The question is at which pressure the lattice parameter a of Mg3Sb2 (P-3m1) reaches 4.51 Å, within 0.01 Å. Calculations with PBE+D4 in CP2K 2026.2 answer it. The available runs are limited to 0, 2, 3 and 4 GPa.

The first run, at 3 GPa, gives 4.47 Å. The result so far is too low. Since pressure usually shortens the lattice parameters, the next setting is 0 GPa. It gives 4.56 Å. A straight line through the last two points crosses the target at about 1.7 GPa. The run at 2 GPa, the nearest setting, gives 4.51 Å. That is within the tolerance, so no further run is needed.